# A search of crystals that contain oxygen by band gap

This section searches 11 crystals that contain oxygen for one with a band gap of 1.750 eV. A deviation of 0.200 eV is allowed. Each candidate is calculated separately with TPSS in VASP. Earlier calculations give the mean nearest-neighbour distance for every candidate. We collect them in the following table.

| candidate | mean nearest-neighbour distance (Å) |
|---|---|
| LaTiAlSnO6 (F-43m) | 2.071 |
| BaTaAsO2 (P4/mmm) | 2.371 |
| AlAsO4 (I-4) | 1.712 |
| BiAsO4 (I-4) | 1.807 |
| Sc2AlGaO6 (R3) | 1.946 |
| SnO2 (I4_1/amd) | 2.076 |
| Sr3GaO (Pm-3m) | 2.785 |
| Mg2GeSn2O8 (C2/m) | 1.959 |
| Ca2HfPbO6 (P4/mmm) | 2.227 |
| La2O3 (P-3m1) | 2.440 |
| SrO (rock salt) | 2.591 |

We use a trend to guide the search. For crystals that contain oxygen, earlier results link a larger mean nearest-neighbour distance to a smaller band gap in most cases. The first candidate is BiAsO4. Its band gap comes out as 3.422 eV. The value lies above the target. A crystal with a larger mean nearest-neighbour distance is therefore next. This is SnO2, at 2.076 Å. The result is 1.625 eV. The target of 1.750 eV is met within the tolerance. The search over crystals took two runs.